For Al2Ga2SbAs3 (R3m), the biaxial strain in the (11-20) plane is sought at which the mean nearest-neighbour distance comes to 2.503 Å (within 0.002 Å). Calculations with GFN1-xTB in tblite were used for this. It should be kept in mind that calculations are possible at 0, +1.5, +3 and +4.5 % and at no other settings.

The first run, at +3 %, gives 2.489 Å. The value so far is too low. Since stretching a crystal usually moves its atoms apart, the next run uses +4.5 %, which gives 2.502 Å. The target of 2.503 Å is thus met within tolerance, and the search stops here.